The aim is to find the pressure that gives RuPbO3 (cubic perovskite) a net spin moment per atom of 0.29 μB, to within 0.01 μB. We run calculations with RPBE in SIESTA to find it. The crystal structures were relaxed with PBE before these calculations. The runs are limited to 0, 2.5, 5, 7.5 and 10 GPa.

The first result, at 0 GPa, is 0.38 μB. The search started at one end of the range, and the result was too high. That leaves only the settings on one side. I chose 5 GPa for the next run. The result was 0.33 μB. A straight line through the last two runs reaches the target at about 9.0 GPa. The nearest setting we can use is 10 GPa. It gives 0.28 μB. This is within the tolerance, and the search is finished.